Pt3Te2 (single layer): the biaxial strain in its plane is sought at which the work function equals 3.72 eV within 0.02 eV. Runs use PBE in VASP. The available settings are limited to -2, -1, 0, +1 and +2 %.

Starting at +1 %, the calculation gives 4.02 eV. The result exceeds the target, but one point does not fix the direction. Second run at +2 %: 4.10 eV. The last two runs, joined by a straight line, put the target near −2.7 %. The run at −2 %, the closest setting available, gives 3.72 eV. The target was 3.72 eV. This result is within tolerance, and the search stops here.